The question is at which biaxial strain in the (10-10) plane the volume per atom of ZnCd2Hg3Te6 (P3m1) reaches 33.976 Å³, within 0.080 Å³. I answer it with PBEsol calculations in VASP 6.6.1. My calculations are restricted to the settings 0, +1.2, +2.4 and +3.6 %, so I cannot evaluate any value in between.

At 0 %, the first calculation yields 33.361 Å³.
The last run left the value too low. Given that stretching a crystal usually gives it more volume, the next setting should be +2.4 %. With it I get 34.150 Å³.
The results at 0 % and +2.4 % bracket the target. Next I take +1.2 %, between the two, with a result of 33.746 Å³.
The search ends without a match. Neighbouring settings +1.2 % and +2.4 % bracket the target of 33.976 Å³, yet both results stay outside the tolerance. I record +2.4 % as the closest, with 34.150 Å³, and note that linear interpolation puts the target at about +1.9 %.

The table below lists all runs described above, in the order in which I made them.

```json
[
  {"strain (%)": 0, "volume per atom (Å³)": 33.361},
  {"strain (%)": 2.4, "volume per atom (Å³)": 34.150},
  {"strain (%)": 1.2, "volume per atom (Å³)": 33.746}
]
```